There are 11 crystals that contain silicon to choose from. The target is a band gap of 1.7 eV, with a tolerance of 0.2 eV. The candidates are calculated one after another with GLLB-SC in GPAW. Before these calculations, all structures were relaxed with PBEsol. The mean atomic mass does not need to be calculated. The table lists it for every candidate.

<table>
<tr><th>candidate</th><th>structure</th><th>mean atomic mass (u)</th></tr>
<tr><td>SiC2N4</td><td>Pm</td><td>15</td></tr>
<tr><td>Si10GeSn</td><td>Pm</td><td>39</td></tr>
<tr><td>ZnSiP2</td><td>I-42d</td><td>39</td></tr>
<tr><td>Hf5SiN8</td><td>R-3m</td><td>74</td></tr>
<tr><td>SiO2</td><td>P1</td><td>20</td></tr>
<tr><td>SiGe3</td><td>P6_3mc</td><td>61</td></tr>
<tr><td>Si3Ge</td><td>C2/m</td><td>39</td></tr>
<tr><td>SiGe3O8</td><td>Immm</td><td>31</td></tr>
<tr><td>CdSiCS</td><td>P3m1</td><td>46</td></tr>
<tr><td>HfSi2N4</td><td>Cc</td><td>42</td></tr>
<tr><td>CdSiAs2</td><td>I-42d</td><td>73</td></tr>
</table>

Among crystals that contain silicon, a higher mean atomic mass mostly goes with a smaller band gap. This is known from earlier results. It helps us choose the next candidate. First, CdSiAs2 is calculated. The result is 1.3 eV. The result falls short of the target. The next crystal needs a lower mean atomic mass. SiGe3 fits this with 61 u. Its result is 0.4 eV. With SiGe3, the search moved in the wrong direction. This goes against the rule of thumb. Other things besides the mean atomic mass must matter. The next step follows. Since the value is too low, the search moves to a lower mean atomic mass. The next candidate is HfSi2N4, with 42 u. It gives 3.8 eV. Since the value is too high, the search moves to a higher mean atomic mass. The next candidate is CdSiCS, with 46 u. It gives 1.6 eV. The result lies within the tolerance. This crystal is the answer, found after four runs.